**Screening crystals that contain selenium for a target minimum direct gap**

Which of the 9 crystals that contain selenium reaches a minimum direct gap of 0.75 eV, within 0.06 eV? We answer this by calculating candidates one at a time with PBE+D3(BJ) in CP2K 2026.2.

To guide the choice, the table gives the mean atomic mass of every candidate, which we already have.

\begin{tabular}{lrr}
\hline
candidate & structure & mean atomic mass (u) \\
\hline
Sn4Se3S5 & P3m1 & 72.7 \\
Bi2TeSeS & R3m & 131.3 \\
Cd2TeSe & P3m1 & 107.8 \\
ZnSe & P6\_222 & 72.2 \\
Li2CdSiSe4 & I-4 & 58.8 \\
Sb2Se3 & Pnma & 96.1 \\
LaCuSeO & P4/nmm & 74.4 \\
Cd6SeS5 & P-4m2 & 76.1 \\
Al4Te2SeS & P3m1 & 59.3 \\
\hline
\end{tabular}

For crystals that contain selenium, previous results suggest that the mean atomic mass and the minimum direct gap tend to move in opposite directions: a higher mean atomic mass mostly means a smaller minimum direct gap. The search makes use of this.

For the first candidate, LaCuSeO, the result is 1.66 eV.

The result is above the target, which points to a crystal with a higher mean atomic mass. Next is Cd2TeSe (107.8 u), giving 0.20 eV.

The last two results define a straight line that reaches the target at a mean atomic mass of about 95.2 u. Among those left, Sb2Se3 is closest (96.1 u), and its result is 0.80 eV.

This crystal meets the target within the tolerance, so no further candidates were needed after three runs.